Goal: find the share of In replaced by Al at which the band gap of Ga2In3As2P3 (Cm) reaches 1.05 eV, within 0.07 eV. We run PBE calculations in the unnamed plane-wave code. The setup allows runs at 0, 33.3, 66.7 and 100 % and at no other settings.

Starting point 0 %. Result: 0.17 eV. At the extreme setting tried first, the value is too low, so only one direction is open. The next run takes 66.7 % and returns 1.09 eV. That is within the tolerance. The search takes two runs in total. An interpolation between the runs puts an exact 1.05 eV near 63.8 %.